Among 13 films that contain aluminium, one with an ionisation energy of 5.48 eV within 0.03 eV is the goal. We compute the ionisation energy candidate by candidate with PBE+D3(BJ) in GPAW 26.7.0. We take the geometries from an earlier relaxation with PBEsol.

Earlier calculations give the band gap of each candidate, as the table below lists.

| candidate | crystal structure | film | band gap (eV) |
|---|---|---|---|
| AlP(110) | zinc blende | 17.4 Å | 1.1 |
| Al2TeC(11-20) | R3m | 9.1 Å | 0.5 |
| AlGa4InAs2P4(010) | Cm | 17.8 Å | 0.8 |
| Al5AsP4(100) | I-4 | 17.4 Å | 0.5 |
| AlGa2N3(010) | Imm2 | 4.7 Å | 1.4 |
| Al2GaAs2P(11-20) | P3m1 | 7.9 Å | 1.1 |
| AlGa2As2P(11-20) | P3m1 | 4.0 Å | 1.8 |
| AlGaInSb3(010) | Imm2 | 4.4 Å | 0.9 |
| AlIn4Sb3As2(010) | Cm | 6.7 Å | 0.3 |
| GaAlSb2(11-20) | R3m | 4.3 Å | 1.3 |
| AlGaInP3(010) | Imm2 | 5.9 Å | 0.4 |
| AlIn2SbAs2(11-20) | P3m1 | 8.7 Å | 1.0 |
| AlIn2P3(010) | Imm2 | 6.1 Å | 0.7 |

Earlier results indicate that, within films that contain aluminium, the ionisation energy is mostly higher where the band gap is larger. This trend guides the selection.

First in line is AlGaInSb3(010), with a calculated ionisation energy of 4.85 eV.

The result falls short of the target. We turn to a crystal with a larger band gap, AlGa2As2P(11-20) with 1.8 eV, and obtain 5.46 eV.

This crystal is the one the search looks for, so the search ends.